A crystal with a set width of the top valence band, sought among crystals with the zinc-blende structure

Which of 11 crystals with the zinc-blende structure has a width of the top valence band of 2.36 eV, to within 0.10 eV? To answer this, the width of the top valence band is calculated for one candidate at a time, with LDA in the unnamed code. Previous calculations provide the shortest interatomic distance of each candidate, and the table below gathers them together.

| candidate | shortest distance (Å) |
|---|---|
| GaN | 1.929 |
| InP | 2.523 |
| GaP | 2.335 |
| CdTe | 2.775 |
| BN | 1.550 |
| SiC | 1.874 |
| BP | 1.944 |
| GaAs | 2.426 |
| ZnS | 2.294 |
| BAs | 2.049 |
| AlN | 1.880 |

Within crystals with the zinc-blende structure, earlier calculations suggest that a larger shortest interatomic distance usually comes with a smaller width of the top valence band. That tendency guides which candidate is tried next.

Starting with GaAs, we obtain a width of the top valence band of 3.49 eV. As the result lies above the target, the next choice is CdTe, with a larger shortest interatomic distance of 2.775 Å. It gives 2.38 eV. Since this agrees with 2.36 eV, the crystal sought has been found, after two runs.